Using WC in Quantum ESPRESSO, the biaxial strain in the (001) plane was adjusted from run to run to bring the band gap of Zr2HfTiO8 (Pm) to 3.26 eV, within 0.03 eV. The calculations use structures previously relaxed with a different method, PBEsol. The available settings are limited to -3, -1.5, 0, +1.5 and +3 %.

At 0 %, the starting point, the result is 3.36 eV. This is too high, and a single run does not show which direction to take, so a second run is made at +3 %. It gives 3.18 eV. A straight line through the last two runs reaches the target at about +1.7 %. The nearest available setting is +1.5 %, which gives 3.27 eV. The value is accepted, being within the tolerance, and the search ends.

All of the runs described above are given in the following table, in the order in which they were made.

```json
[
  {"strain (%)": 0, "band gap (eV)": 3.36},
  {"strain (%)": 3, "band gap (eV)": 3.18},
  {"strain (%)": 1.5, "band gap (eV)": 3.27}
]
```